## Screening crystals that contain germanium for a chosen minimum optical phonon frequency

To find the crystal among 13 crystals that contain germanium whose minimum optical phonon frequency is 97 cm⁻¹, within 6 cm⁻¹, the candidates were calculated one by one with tblite at the GFN1-xTB level.

The following table summarises the bulk modulus of each candidate as known from earlier calculations.

| candidate | structure | bulk modulus (GPa) |
|---|---|---|
| Si4Ge3SnC2 | Cm | 107.2 |
| Si3Ge7 | R3m | 73.4 |
| Si4GeSnN8 | R3m | 212.2 |
| TaSi3Ge4 | Amm2 | 77.2 |
| GeSnC14 | P-4m2 | 370.4 |
| GeC | P6_3mc | 159.7 |
| Si6Ge7Sn | R3 | 76.2 |
| Si5Ge3PbC3 | P3m1 | 104.2 |
| SiGe9 | Imm2 | 69.0 |
| Ge5Sn3 | P-43m | 67.2 |
| Si4Ge5Sn | I-4 | 76.4 |
| Ge5Sn7 | Pmm2 | 64.1 |
| SiGe | wurtzite | 75.6 |

For crystals that contain germanium, earlier results indicate that a higher bulk modulus usually goes together with a higher minimum optical phonon frequency. This helped in deciding which candidate to try. The first calculation was done for Si6Ge7Sn, and the result is 67 cm⁻¹. The value is below the target, so the search moves to a candidate with a higher bulk modulus. This is Si4Ge3SnC2, whose bulk modulus is 107.2 GPa, and it gives 31 cm⁻¹. Contrary to the rule of thumb, the result for Si4Ge3SnC2 went away from the target, showing that the bulk modulus is not all that counts, and so the search carries on. Since the result is too low, I chose a crystal with a higher bulk modulus next, namely Si4GeSnN8 (212.2 GPa), and it gives 177 cm⁻¹. Drawing a straight line through the last two results, the target would be reached at a bulk modulus of about 154.7 GPa, so the nearest remaining candidate, GeC (159.7 GPa), was calculated next and gives 100 cm⁻¹. This is close enough to the target of 97 cm⁻¹, so this crystal is the one that was sought, found after four runs.